**Screening crystals that contain silver by mean nearest-neighbour distance**

In this exercise, the mean nearest-neighbour distance of 11 crystals that contain silver is calculated one at a time with r2SCAN in the unnamed code until one comes within 0.03 Å of 2.93 Å. Below, the known mean atomic mass of each candidate is listed:

| candidate | structure | mean atomic mass (u) |
|---|---|---|
| Al4Ni3Ag | Cmmm | 49.0 |
| AgAuPdSn2 | P3m1 | 129.7 |
| VAg4 | C2/m | 96.5 |
| SrAgO2 | P4/mmm | 56.9 |
| Ag3Pt | P6_3/mmc | 129.7 |
| ScAg2 | I4/mmm | 86.9 |
| GaInAg2Se4 | I-4 | 89.5 |
| MgTiTlAg | F-43m | 96.1 |
| TaAgS3 | R3c | 77.0 |
| BaMgAgGe2 | I-4m2 | 83.0 |
| Rb2Ag2SiGeO6 | C2 | 48.6 |

In earlier results for crystals that contain silver, crystals with a higher mean atomic mass mostly show a larger mean nearest-neighbour distance. That is the rule used here to select candidates. The first candidate is BaMgAgGe2, with a mean nearest-neighbour distance of 2.82 Å. The result is too low, so the search moves to a higher mean atomic mass. For MgTiTlAg, with 96.1 u, the value is 2.92 Å. That is within the tolerance, so this crystal is the answer, found after two runs.